# Setting the band gap of AlH3O3 (P2_1/c) by adjusting the biaxial strain in the (100) plane

This page records a search for the biaxial strain in the (100) plane at which the band gap of AlH3O3 (P2_1/c) comes to 8.51 eV, with a tolerance of 0.01 eV. All runs use PBE0@PBE in GPAW 26.7.0. The crystal structures were relaxed beforehand with PBE+D3(BJ). The set of possible runs is fixed: -3, -2, -1 and 0 %.

The search begins with a run at 0 %, giving 8.24 eV. With the first run at the end of the available range and its result too low, the search can only move one way. Next is −2 %, which gives 8.43 eV. Drawing a straight line through the last two results puts the target at roughly −2.8 %. We therefore run at −3 %, the closest setting available, and get 8.51 eV. The run at −3 % gives 8.51 eV, which meets the target, so the search ends here after three runs.